## Finding the pressure that gives TiSe2 (CdI2 type) its wanted Fermi velocity

For TiSe2 (CdI2 type), we search for the pressure that brings the Fermi velocity to 4.825 ×10⁵ m/s, within 0.020 ×10⁵ m/s. Each run uses LDA in GPAW 26.7.0. The available runs use 0, 1.5, 3 and 4.5 GPa, and nothing lies in between.

The search begins at 0 GPa, which gives 4.531 ×10⁵ m/s.

The search starts at the end of the available range, but the value there is too low. As a result, every remaining candidate lies on one side, and 3 GPa comes next. It yields 4.826 ×10⁵ m/s.

This meets the target of 4.825 ×10⁵ m/s within the tolerance, after two runs in total.

Between the runs, the value would equal 4.825 ×10⁵ m/s exactly at about 2.99 GPa.